Using PBEsol in the unnamed code, we search for the pressure at which the electron mean free path at 300 K of Cu (fcc) equals 40.3 nm within 0.1 nm. Only the settings 0, 1.5, 3 and 4.5 GPa are available for runs.

The first result, at 4.5 GPa, is 42.6 nm. Result of the first run: too high, at the end of the range of settings. The search therefore continues on the one remaining side, with 3 GPa, which gives 41.9 nm.

A straight line through the last two runs reaches the target at about -0.4 GPa. The nearest available setting, 0 GPa, gives 40.3 nm. This is within tolerance of the target, so the search ends.